Which of 12 films with (110) faces that contain nitrogen has an electron affinity of 3.60 eV, to within 0.06 eV, is determined by calculating one candidate after another with LDA in SIESTA. The crystal structures were relaxed beforehand with PBEsol. The candidates are listed below together with their band gap, taken from earlier calculations.

```
candidate        crystal structure                     film  band gap (eV)
MgSiN2(110)                      –  10 Å, Mg at the surface            2.7
Mg2BeSi3N6(110)                  –  10 Å, Be at the surface            2.6
TaNO(110)                     C2/m                    7.4 Å            2.3
GaAlN2(110)                 P4/mmm                   18.6 Å            0.6
Mg2Si3GeN6(110)                  –  10 Å, Ge at the surface            2.1
Si2N2O(110)                 Cmc2_1                   18.8 Å            3.7
NaSi2N3(110)                Cmc2_1                   14.3 Å            3.4
NaPN2(110)                   I-42d                    7.0 Å            2.8
ScN(110)                 rock salt                    9.5 Å            0.3
ScInN2(110)                 P4/mmm                    9.1 Å            0.1
Mg2HgSi3N6(110)                  –  10 Å, Hg at the surface            2.3
AlN(110)                 rock salt                    8.6 Å            1.1
```

The choice of the next candidate was guided by earlier results for films with (110) faces that contain nitrogen, according to which the electron affinity mostly falls as the band gap rises.

The calculation for NaSi2N3(110), chosen as the first candidate, gives 1.19 eV.

Since the value is too low, the search moves to a smaller band gap. For ScInN2(110), with 0.1 eV, 3.92 eV is obtained.

The straight line through the latest two results reaches the target near a band gap of 0.5 eV. GaAlN2(110), whose band gap of 0.6 eV is the closest of the remaining candidates, is calculated next and gives 4.08 eV.

The result for GaAlN2(110) departs from the target despite the rule of thumb. Since the band gap is evidently not all that matters, the search is continued with the remaining candidates. As the value exceeds the target, a candidate with a larger band gap is chosen, namely AlN(110) (1.1 eV), which yields 3.63 eV.

As this value lies within the tolerance of the target, the search among the crystals was concluded with this candidate.